Target for WS2 (single layer): an electron affinity of 4.049 eV, within 0.020 eV. I vary the biaxial strain in its plane and calculate each setting with PBE in GPAW 26.7.0. The settings available to me are -0.8, 0, +0.8 and +1.6 %, and no others.

The first setting I try is 0 %. Result: 3.908 eV. That is too low, and one run does not tell me which way to move, so I try −0.8 % next. It gives 3.759 eV. The linear estimate from the last two runs is about +0.76 %. Nearest setting available: +0.8 %. Result: 4.052 eV. This is close enough to 4.049 eV, and the search ends.